The question is which biaxial strain in the (10-10) plane gives Ba3Nb2SnO9 (P-3m1) a volume per atom of 14.547 Å³, with a tolerance of 0.040 Å³. Runs with SevenNet-0 in SevenNet 0.13.0 settle it. The setting must come from the list -2, -1, 0 and +1 %, as these are the only values at which a run is possible.

The search opens with a run at 0 %. It yields 14.647 Å³. So far the value is too high. Given that stretching a crystal usually gives it more volume, the search turns to -2 %, where the calculation yields 14.293 Å³. Drawing a straight line through the last two results, we expect the target at about -0.6 %. The nearest setting we can use is -1 %, which yields 14.466 Å³. The target 14.547 Å³ falls between the results for -1 % and 0 %, which neighbour each other among the settings. Since neither result lies within the tolerance, the search ends with -1 % as the closest setting, at 14.466 Å³. A straight line between the two results reaches the target near -0.6 %.